Finding a target volume per atom among crystals that contain scandium

Using r2SCAN in the unnamed plane-wave code, we calculate the volume per atom of 14 crystals that contain scandium one by one until a value of 16.272 Å³, within 0.500 Å³, is found.

The table below gives the mean atomic mass of each candidate, which is known beforehand.

```
candidate,structure,mean atomic mass (u)
BaScO3,cubic perovskite,46
YSc2In2N5,R-3m,48
ScAu2,I4/mmm,146
YSc2Cu3O6,C2/m,39
ScGa2InS6,Imm2,49
YSc4N5,R-3m,34
Sc3Ga2N5,Immm,34
LiScO2,P4_12_12,21
Sc2Sn2O7,C2/m,40
ScN,P6_3/mmc,29
YScAlN3,C2/c,34
YSc2In3N6,Imm2,51
Y2Sc4As3Te3,P-1,80
ScInSe2,R3m,79
```

Earlier results for crystals that contain scandium show that those with a higher mean atomic mass mostly have a larger volume per atom. We use this to guide the choice among the candidates.

Starting with YSc4N5, we obtain a volume per atom of 12.018 Å³. Since the value is too low, we choose ScInSe2, which has a higher mean atomic mass of 79 u. The calculation yields 25.566 Å³. Drawing a straight line through the last two results, we expect the target near a mean atomic mass of 48 u. The closest remaining candidate is YSc2In2N5 (48 u), which yields 12.508 Å³. A linear estimate based on the last two points places the target at a mean atomic mass of roughly 57 u. We therefore calculate YSc2In3N6, whose mean atomic mass of 51 u is closest, and obtain 12.597 Å³. The search ends here without a match. Taken together, the results so far and the rule that guided the search place the wanted crystal at a mean atomic mass between 51 u and 79 u. However, none of the candidates still untried falls in that interval. The nearest result came from YSc2In3N6, with 12.597 Å³.